The aim is to find the pressure at which the lattice parameter a of MoB2 (P6_3/mmc) reaches 2.987 Å, within 0.003 Å. This is determined with PET-OMAD-S calculations in UPET 0.3.1. Runs are available at 0, 4, 8 and 16 GPa and at no intermediate or further settings.

Starting at 0 GPa, the calculated value is 3.002 Å. The result so far is too high. Since pressure usually shortens the lattice parameters, the next run used 8 GPa, which gave 2.974 Å. The straight line through the two most recent results crosses the target at about 4.3 GPa. At 4 GPa, the nearest setting available, the result is 2.988 Å. This is sufficiently close to the target of 2.987 Å, so the search ends after three runs.